## A target volume per atom among crystals of three elements

The task is to identify which of 10 crystals of three elements reaches a volume per atom of 29.3 Å³ within 0.7 Å³. Calculations with SevenNet-l3i5 in SevenNet treat one candidate at a time.

The table below lists each candidate together with its mean atomic mass, which is known beforehand.

| candidate | structure | mean atomic mass (u) |
|---|---|---|
| ZrHf3C4 | Pm-3m | 84.34 |
| Ta2VSi6 | Fmmm | 64.59 |
| Ge4Sn5Pb | R3m | 109.13 |
| YCN | C2/m | 38.31 |
| TbInAu2 | Heusler | 166.92 |
| SrNbO3 | Imma | 45.70 |
| Al3Ga2Sb5 | C2 | 82.92 |
| Hg4TeS3 | P-4m2 | 128.27 |
| TiNiSi2 | P4/mmm | 40.68 |
| WSiC2 | P6_3mc | 58.99 |

Among crystals of three elements, a higher mean atomic mass mostly goes with a larger volume per atom, according to earlier results. The search makes use of this.

For TiNiSi2, the first candidate, the calculation gives 12.9 Å³.

The result lies below the target. The search therefore moves to Hg4TeS3, whose mean atomic mass is higher at 128.27 u, and obtains 29.3 Å³.

With this result the search for a crystal matching 29.3 Å³ is complete.